Runs with PBEsol in VASP determine the biaxial strain in the (11-20) plane at which CoCu (WC type) has a Fermi velocity of 3.056 ×10⁵ m/s, within 0.004 ×10⁵ m/s. Only the settings -2.4, -1.6, -0.8 and 0 % are available for this search.

A first run at 0 % returns 3.106 ×10⁵ m/s.

The first result, from a setting at the end of the range, lies above the target. The remaining settings all lie on one side, and the search picks −0.8 % from them. This run returns 3.082 ×10⁵ m/s.

By a linear estimate from the last two runs, the target lies at about −1.67 %. At the nearest setting, −1.6 %, the result is 3.057 ×10⁵ m/s.

This meets the target of 3.056 ×10⁵ m/s within the tolerance, so no further run follows.